A chosen minimum direct gap sought among films with (100) faces

A crystal with a minimum direct gap of 0.922 eV, within 0.200 eV, was sought among 12 films with (100) faces. The minimum direct gap was calculated for one candidate after another with r2SCAN in the unnamed code. Listed below is the mean nearest-neighbour distance of each candidate, taken from earlier calculations.

```
candidate      crystal structure                    film  mean nearest-neighbour distance (Å)
LaBiTeO2(100)               I4mm                   8.1 Å                                2.382
Sr2TiO4(100)              I4/mmm                   5.8 Å                                2.092
Li2GeO3(100)              Cmc2_1                   9.7 Å                                1.788
KLaTiO4(100)              P4/nmm                   5.7 Å                                2.090
TiO2(100)                   Pbcn                   9.1 Å                                1.838
LaCoSi(100)               P4/nmm                   4.0 Å                                2.256
Al2O3(100)                  C2/m                   5.8 Å                                1.782
TaBO4(100)              I4_1/amd                   9.3 Å                                1.557
KAlClF3(100)                   –  7 Å, Cl at the surface                                1.936
GeO2(100)                 rutile                   4.4 Å                                1.810
CuAsS(100)                  Pnma                  11.3 Å                                2.247
PbO2(100)                   Pbcn                  10.1 Å                                2.114
```

Among films with (100) faces, earlier results indicate that the minimum direct gap is mostly smaller where the mean nearest-neighbour distance is larger. This served as a guide in the search.

The first calculation was done for LaCoSi(100) and gave a minimum direct gap of 0.442 eV. Too low, so the search moved to a smaller mean nearest-neighbour distance, choosing PbO2(100) at 2.114 Å. It gave 0.504 eV. To bring the result up, KLaTiO4(100) was taken next, as its mean nearest-neighbour distance of 2.090 Å is smaller. It gave 2.981 eV. The result exceeded the target, and Sr2TiO4(100), whose mean nearest-neighbour distance was 2.092 Å, was chosen for its larger mean nearest-neighbour distance. It gave 2.543 eV. No crystal meeting the criteria was identified in four runs. A mean nearest-neighbour distance in the range 2.092 Å to 2.114 Å is indicated by the results and by the rule used for the search, but no candidate that has not yet been tried lies in that range. The best result, 0.504 eV, was obtained for PbO2(100).